Target: an effective electron mass of 0.800 mₑ for CaClF (P4/nmm), within 0.004 mₑ. Setting: biaxial strain in the (100) plane. Method: AM05 in SIESTA. Runs can be done only at 0, +1.2, +2.4 and +3.6 %, and at no other settings.

The first run, at 0 %, gives 0.776 mₑ.

Run one used an extreme setting, and its value was too low. That leaves settings on one side only, and +1.2 % comes next, giving 0.800 mₑ.

Close enough to 0.800 mₑ, so no further runs are needed.